## Finding the strain along [010] under uniaxial stress that gives HfPbO3 (Pbam) a chosen volume per atom

The question for HfPbO3 (Pbam) is at which strain along [010] under uniaxial stress its volume per atom reaches 14.366 Å³, within 0.005 Å³. We answer it with CHGNet 0.3.0 calculations in the chgnet package. The calculations can only be run at the following settings: -1, -0.5, 0, +0.5 and +1 %.

We start at 0 % and obtain 14.314 Å³. As stretching a crystal usually gives it more volume, and the present value is too low, the search moves towards +0.5 %. With this setting we obtain 14.340 Å³. A straight line through the last two runs reaches the target at about +1.00 %. The nearest setting available is +1 %, which gives 14.364 Å³. The result therefore meets the target of 14.366 Å³ within the tolerance, and we end the search.